For NiPt3Si4 (Pm), we look for the biaxial strain in the (001) plane that brings the mean nearest-neighbour distance to 2.367 Å, allowing a deviation of 0.001 Å, and we do so by running PBEsol calculations in VASP 6.6.1. We should keep in mind that runs are possible only at -2, -1, 0, +1 and +2 %.

The search opens with a run at 0 %, which gives 2.371 Å.

So far the result is too high. Physics tells us that stretching a crystal usually moves its atoms apart, and following that hint we move to -2 %, where the value comes out at 2.367 Å. This meets the target of 2.367 Å within the tolerance, which brings the search to an end.